One candidate at a time, LDA calculations in SIESTA are used to find which of 11 crystals that contain zinc reaches a formation energy of −1.343 eV/atom, to within 0.100 eV/atom. The table below lists the mean nearest-neighbour distance for each candidate, as obtained in earlier calculations.

\begin{tabular}{lr}
\hline
candidate & mean nearest-neighbour distance (Å) \\
\hline
NaZnHI2 (Pmmm) & 2.539 \\
MgZn3Cd3Se7 (R3m) & 2.494 \\
TiZnBr6 (R-3) & 2.498 \\
ZnAu2 (cubic Laves) & 2.813 \\
Hf2Zn2GeO8 (C2/m) & 1.956 \\
Zn4Te2SeS (P3m1) & 2.457 \\
Zn2SiSnP4 (I-4) & 2.308 \\
Zn5CdTe3S3 (P3m1) & 2.435 \\
ZnCoO2 (R-3m) & 2.079 \\
ZnAl3GaCdO8 (R3m) & 1.929 \\
ZnGeSn2O6 (R3) & 2.065 \\
\hline
\end{tabular}

Earlier results for crystals that contain zinc show that those with a larger mean nearest-neighbour distance mostly have a higher formation energy. This trend, which holds for crystals that contain zinc, was used to guide the choice.

Starting with Zn4Te2SeS, a formation energy of −0.395 eV/atom is obtained. Above target, hence a candidate with a smaller mean nearest-neighbour distance: ZnGeSn2O6 (mean nearest-neighbour distance 2.065 Å) gives −1.675 eV/atom. Linear estimate: mean nearest-neighbour distance about 2.167 Å. The closest remaining candidate is ZnCoO2, at 2.079 Å. Result: −1.342 eV/atom. With this result the search ends, since this crystal is the one being looked for.